We searched for the biaxial strain in the (100) plane that gave FeCoB2 (Amm2) a maximum atomic spin moment of 1.16 μB, within 0.01 μB. The calculations used LDA in CP2K. The geometries came from an earlier relaxation with PBEsol. The available settings were 0, +1, +2 and +3 %. No others could be used.

The first run was at +3 %. It gave 1.23 μB.

The first run had used the setting at one end of the range. Its result was too high. Only settings on one side were left. The next was +2 %. It gave 1.16 μB. The result was close enough to the target of 1.16 μB. The search ended after two runs.